# Biaxial strain in the (001) plane as a means to set the minimum direct gap of ZrPtGe (half-Heusler)

The aim here is to find the biaxial strain in the (001) plane that gives ZrPtGe (half-Heusler) a minimum direct gap of 1.813 eV, within 0.010 eV. All runs use PBEsol, in VASP 6.6.1. Values can be obtained at -4.5, -3, -1.5 and 0 %, but not in between.

The first setting is 0 %. It gives 1.871 eV. Too high a result at the end of the range leaves only one direction open. The first run gave such a result. The next run therefore uses −3 %. It yields 1.747 eV. A linear estimate from the last two runs puts the target near −1.4 %. The closest available setting is −1.5 %, which gives 1.816 eV. This is within the tolerance. The search ends here.